### Search over pressure for a target maximum zone-centre phonon frequency without LO shift of CsInO2 (P6_3/mmc)

It is to be determined at which pressure the maximum zone-centre phonon frequency without LO shift of CsInO2 (P6_3/mmc) is 482.8 cm⁻¹, with a tolerance of 3.0 cm⁻¹. PBEsol calculations in VASP are used for this. Calculations can be carried out only at the following settings: 0, 4, 8 and 16 GPa.

A first run was made at 0 GPa, giving 463.9 cm⁻¹.

The first run was made at an end of the available range, and the value obtained was too low. Only settings on one side therefore remain, and 8 GPa is used next. A value of 502.2 cm⁻¹ is obtained.

The linear estimate based on the last two runs is about 3.9 GPa. Since 4 GPa is the nearest available setting, it was chosen, giving 484.6 cm⁻¹.

This agrees with the target of 482.8 cm⁻¹ within the tolerance. The search is therefore completed, after three runs.